The transverse speed of sound of CdS (wurtzite) should come to 1.824 km/s (tolerance 0.030 km/s). The share of S replaced by Te is varied, and each setting is calculated with PBEsol in VASP 6.6.1. Calculations are limited to 0, 25, 50, 75 and 100 %.

Run 1, at 75 %, yields 1.576 km/s. With the value below target, the next run goes to 50 % to see the trend. It gives 1.619 km/s. Moving further in the same direction, to 0 %, gives 1.880 km/s. With the target bracketed by 0 % and 50 %, 25 % is tried and gives 1.738 km/s. Result: no setting found. The target, 1.824 km/s, lies between what 0 % and 25 % give. These two are neighbours and both fall outside the tolerance. Of the two, 0 % is closer, at 1.880 km/s. A linear estimate places the target near 10 %.